The question is which of 11 point defects in crystals that contain aluminium has a substitution energy of 4.928 eV, within 0.100 eV. The substitution energy was calculated for one candidate at a time, with r2SCAN in the unnamed plane-wave code.

The table below gives the distance to the site's neighbours of the candidates, taken from earlier calculations.

| candidate | crystal structure | defect | mean distance to neighbours (Å) |
|---|---|---|---|
| Al2Pt | antifluorite | Zn-doped, cell of 24 atoms | 2.591 |
| AlN | zinc blende | Ni-doped, cell of 54 atoms | 1.941 |
| TiAl2 | I4_1/amd | Ge-doped, cell of 24 atoms | 2.833 |
| ScAl | CsCl type | W-doped, cell of 32 atoms | 2.840 |
| AlGa5As6 | R3 | Si-doped, cell of 24 atoms | 2.406 |
| Al6Sb3As2P | P3m1 | Si-doped, cell of 48 atoms | 2.424 |
| TaNbAl6 | Cmmm | Zr-doped, −0.75% biaxial strain in the (010) plane, cell of 32 atoms | 2.835 |
| Al2Ni12BiSb | Fmm2 | Ga-doped, cell of 32 atoms | 2.557 |
| Al3NiCuPt | R3m | Fe-doped, cell of 24 atoms | 2.733 |
| Al5Ni3 | C2/m | Ga-doped, cell of 32 atoms | 2.645 |
| AlGaIn2O6 | P-6m2 | Pb-doped, cell of 30 atoms | 2.329 |

The choice of the next candidate is guided by earlier results for point defects in crystals that contain aluminium, in which a larger distance to the site's neighbours mostly coincided with a lower substitution energy. For the first candidate, Ga-doped Al2Ni12BiSb, the substitution energy comes out as 0.519 eV. The value is too low. Moving to a smaller distance to the site's neighbours, the next candidate was Ni-doped AlN, with 1.941 Å, and it gave 4.921 eV. This crystal is therefore the one that was sought.